This search examines 10 films with (0001) faces for a work function of 3.900 eV, with a tolerance of 0.050 eV. Each candidate is calculated individually with PBEsol, using VASP 6.6.1.

For each candidate, the mean nearest-neighbour distance is available from earlier calculations. The values are as follows.

| candidate | crystal structure | film | mean nearest-neighbour distance (Å) |
|---|---|---|---|
| AgAu(0001) | – | 10 Å, Au at the surface | 2.85 |
| GaFe3(0001) | P6_3/mmc | 4.1 Å | 2.41 |
| Zr3Ti2(0001) | – | 13 Å, Ti at the surface | 2.94 |
| Ag3Au2Pd3(0001) | – | 9 Å, Pd at the surface | 2.79 |
| Zr3Nb2(0001) | – | 13 Å, Nb at the surface | 2.97 |
| Ag3Sn(0001) | P6_3/mmc | 4.7 Å | 2.92 |
| AlMoSi(0001) | P3_212 | 8.8 Å | 2.54 |
| Rh(0001) | hcp | 13.2 Å | 2.64 |
| Pb(0001) | – | 15 Å, Pb at the surface | 3.43 |
| In(0001) | P6_3/mmc | 5.4 Å | 3.30 |

The choice of candidates is guided by earlier results for films with (0001) faces, in which a larger mean nearest-neighbour distance mostly accompanies a smaller work function.

The first candidate is Rh(0001), with a calculated work function of 5.365 eV.

As the result exceeds the target, the next candidate should have a larger mean nearest-neighbour distance. In(0001), at 3.30 Å, is chosen and yields 4.091 eV.

A linear estimate from the two latest results gives a mean nearest-neighbour distance of approximately 3.40 Å. Of the candidates not yet calculated, Pb(0001) lies nearest at 3.43 Å, and it yields 3.880 eV.

The search among the crystals is therefore complete, with this crystal meeting the target of 3.900 eV.